Task: find the biaxial strain in the (001) plane at which MnCuO2 (P-1) has a strain normal to the plane of 1.02 % ± 0.10 %, using r2SCAN in VASP 6.6.1. No setting other than -2, -1, +1 and +2 % can be run.

The first run, at +1 %, gives −0.49 %. The value so far is too low. Since a crystal that is stretched in a plane usually gets thinner across it, the next setting is −1 %, which gives 0.52 %. A straight line through the last two results points to roughly −2.0 %. We take −2 %, the nearest setting available, and get 1.06 %. The result is close enough to 1.02 %, and the search ends here.